A mean nearest-neighbour distance of 2.3911 Å, within 0.0100 Å, is sought among 11 crystals that contain nickel. For this purpose, the candidates are calculated individually with VASP at the PBEsol level.

The table below summarizes the mean atomic mass of each candidate, which does not need to be calculated.

```json
[
  {"candidate": "Co2Ni3Si10", "structure": "I4/mmm", "mean atomic mass (u)": 38.32},
  {"candidate": "NiRh2Te4", "structure": "Cm", "mean atomic mass (u)": 110.70},
  {"candidate": "FeNi", "structure": "I4_1/amd", "mean atomic mass (u)": 57.27},
  {"candidate": "FeNi", "structure": "R-3m", "mean atomic mass (u)": 57.27},
  {"candidate": "Ni5Pd", "structure": "P2/m", "mean atomic mass (u)": 66.65},
  {"candidate": "NiCuSi", "structure": "half-Heusler", "mean atomic mass (u)": 50.11},
  {"candidate": "RbTlNiF4", "structure": "I4mm", "mean atomic mass (u)": 60.65},
  {"candidate": "NiAgAsCl", "structure": "R3m", "mean atomic mass (u)": 69.23},
  {"candidate": "CoNi3SiGe3", "structure": "Pm", "mean atomic mass (u)": 60.12},
  {"candidate": "NiPdPt", "structure": "P3m1", "mean atomic mass (u)": 120.06},
  {"candidate": "Fe2Ni3Pd3", "structure": "Pm", "mean atomic mass (u)": 75.88}
]
```

Earlier results for crystals that contain nickel show that those with a higher mean atomic mass mostly have a larger mean nearest-neighbour distance. This was used to guide the choice of candidates.

Starting with RbTlNiF4, a value of 2.2327 Å is obtained. As the value falls short of the target, a candidate with a higher mean atomic mass is chosen, namely Fe2Ni3Pd3 (75.88 u), which yields 2.5106 Å. From a linear estimate, a mean atomic mass of about 69.33 u is expected to give the target. The calculation is therefore performed for NiAgAsCl (69.23 u), the closest remaining candidate, giving 2.3910 Å. This crystal is thus the one sought, and no further candidates were calculated. In total, three runs were made.